## The density of states near the Fermi level of crystals that contain mercury and the search for a target value

This search looked for a crystal among 9 crystals that contain mercury with a density of states near the Fermi level of 0.46 states/eV per atom, within 0.02 states/eV per atom. The density of states near the Fermi level was computed one candidate at a time, with r2SCAN in VASP 6.6.1. The following table lists the candidates with their mean atomic mass, which did not need to be calculated.

```
candidate    structure  mean atomic mass (u)
Cu2HgPbTe4       I-42m                 130.7
TiHg            P4/nmm                 124.2
NbHg              Pmma                 146.7
NaHgF2            R-3m                  65.4
Hg4SeS3           C2/m                 122.2
Hg2PbS3          P-3m1                 117.4
ZrCuHg2          F-43m                 139.0
HgGeSnO            R3m                 102.0
NiHg3       Cu3Au type                 165.1
```

The choice was guided by earlier results for crystals that contain mercury, in which a higher mean atomic mass was mostly found together with a higher density of states near the Fermi level.

The first candidate was Hg2PbS3, with a calculated density of states near the Fermi level of 0.12 states/eV per atom.

To bring the value up, a candidate with a higher mean atomic mass was needed. The choice was NbHg, at 146.7 u, and its result was 0.77 states/eV per atom.

A straight line through the last two results put the target at a mean atomic mass of about 132.7 u. Of the remaining candidates, Cu2HgPbTe4 came closest, with 130.7 u, and it gave 0.24 states/eV per atom.

A linear estimate from the last two results placed the target at a mean atomic mass of about 137.3 u. The nearest candidate left was ZrCuHg2 (139.0 u), which gave 0.39 states/eV per atom.

In total, four runs were made. Judging from the results and the rule used for the search, the mean atomic mass of the wanted crystal was expected to lie between 139.0 u and 146.7 u. None of the remaining candidates had a mean atomic mass in this range, so the search ended there. The closest value had been 0.39 states/eV per atom, obtained for ZrCuHg2.